**Finding the share of Se replaced by S that gives SiGeSn2Se8 (single layer) a chosen lattice parameter a**

The aim is to find the share of Se replaced by S at which SiGeSn2Se8 (single layer) has a lattice parameter a of 7.45 Å, within 0.02 Å. The runs were made with PBE in VASP. For this question the available settings are 0, 25, 50, 75 and 100 %. No other values can be computed.

Starting at 25 %, the calculation gives 7.36 Å. With the result too low and only one point so far, a second run at 50 % is needed. It yields 7.29 Å.

The last step went the wrong way, so the next run is at 0 %, on the other side. It gives 7.45 Å. The result lies within the tolerance, and the search stops here.

The runs described so far are gathered below, listed in the order in which they were performed.

| share replaced (%) | a (Å) |
|---|---|
| 25 | 7.36 |
| 50 | 7.29 |
| 0 | 7.45 |